Finding the biaxial strain in the (0001) plane at which Ge3C (P3m1) reaches a target mean nearest-neighbour distance

Here the biaxial strain in the (0001) plane is varied until the mean nearest-neighbour distance of Ge3C (P3m1) comes to 2.1797 Å, allowing 0.0009 Å either way. Each run is a GFN1-xTB calculation in tblite. Runs can be set up at -1.6, -0.8, 0, +0.8 and +1.6 %, but not at any setting other than these.

At -0.8 % the result is 2.1748 Å. Here it helps to recall that stretching a crystal usually moves its atoms apart. The value is currently too low, so the next run uses +0.8 % and gives 2.1838 Å. A straight line through the last two runs reaches the target at about +0.07 %. The nearest available setting is 0 %, which gives 2.1792 Å. That is within tolerance of the target, so the search stops here.